Si2Ge3Sn (Imm2): setting the mean nearest-neighbour distance by biaxial strain in the (001) plane

Target: a mean nearest-neighbour distance of 2.4869 Å for Si2Ge3Sn (Imm2), within 0.0020 Å. The setting varied is biaxial strain in the (001) plane, and each run uses PBE in CP2K 2026.2. Calculations are restricted to -2.4, -1.2, 0, +1.2 and +2.4 %, with no values in between.

A first run at 0 % yields 2.4618 Å. The value so far is too low. Since stretching a crystal usually moves its atoms apart, the next setting is +1.2 %, which gives 2.4737 Å. A linear estimate from the last two runs puts the target near +2.5 %. The closest setting available, +2.4 %, gives 2.4861 Å. This is within the tolerance, so the search ends.

Each run mentioned above appears in the following table, earliest first.

| strain (%) | mean nearest-neighbour distance (Å) |
|---|---|
| 0 | 2.4618 |
| 1.2 | 2.4737 |
| 2.4 | 2.4861 |